Finding a crystal with a given bulk modulus among crystals that contain oxygen

Exercise: which of 10 crystals that contain oxygen has a bulk modulus of 42 GPa, within 3 GPa? The bulk modulus is calculated with SevenNet-0 in SevenNet, one candidate at a time. From earlier calculations, each candidate has a known formation energy. The table gives them.

```
candidate,structure,formation energy (eV/atom)
Ba2ZrHfSO5,Imma,-3.0491
K2Si2Sn2O7,P-3m1,-2.2515
Ca8Bi3SbO2,Amm2,-1.5605
LaScO3,P2/m,-3.4016
HfSiO4,F-43m,-3.1216
LiTaNbAgO6,R3,-2.2500
CaZnCd2O4,Pm,-1.5842
NaCaO2,P4/mmm,-1.8709
Na6IBrO2,P4/mmm,-1.3775
KBa4Sb3O,I4/mcm,-1.3432
```

Among crystals that contain oxygen, a higher formation energy mostly goes with a lower bulk modulus. This is known from earlier results, and it guides our choice.

Start with Na6IBrO2. Its bulk modulus is 36 GPa. We are too low. A crystal with a lower formation energy should help. CaZnCd2O4 has −1.5842 eV/atom and gives 88 GPa. The value is above the target. The next candidate should have a higher formation energy. We take Ca8Bi3SbO2, whose formation energy is −1.5605 eV/atom. The result is 42 GPa. So this is the crystal we wanted. The search took three runs.